# Looking through crystals of space group P3m1 for a given minimum optical phonon frequency

We're looking among 13 crystals of space group P3m1 for one with a minimum optical phonon frequency of 17.1 cm⁻¹, give or take 2.0 cm⁻¹. Each candidate is calculated with AM05 in SIESTA, one after the other. Here's the mean atomic mass of each candidate, known before we start.

| candidate | mean atomic mass (u) |
|---|---|
| GaIn2Sb3 | 111 |
| In3SbP2 | 88 |
| MgSiP2 | 29 |
| Hg2TeSe | 152 |
| MgSiSb2 | 74 |
| Zn2HgS3 | 71 |
| ZnCd3Te2Se2 | 102 |
| MgSiAs2 | 51 |
| AlGaInSb3 | 96 |
| CdZnS2 | 60 |
| Cd2TeSe | 108 |
| Hg4Se3S | 134 |
| Zn6Se5S | 68 |

The choice is guided by earlier results for crystals of space group P3m1, in which a higher mean atomic mass mostly came with a lower minimum optical phonon frequency.

First we calculate MgSiSb2. The result is 31.9 cm⁻¹. Since that's too high, we look for a higher mean atomic mass. For Cd2TeSe the mean atomic mass is 108 u, and the result is 31.3 cm⁻¹. The value is above the target, so we move to Hg4Se3S, with its higher mean atomic mass of 134 u. It gives 19.4 cm⁻¹. A straight line through the last two results puts the target at a mean atomic mass of about 139 u. Of the crystals left, Hg2TeSe comes nearest with 152 u, and it gives 16.7 cm⁻¹. So this crystal is the match, and the search ends after four runs.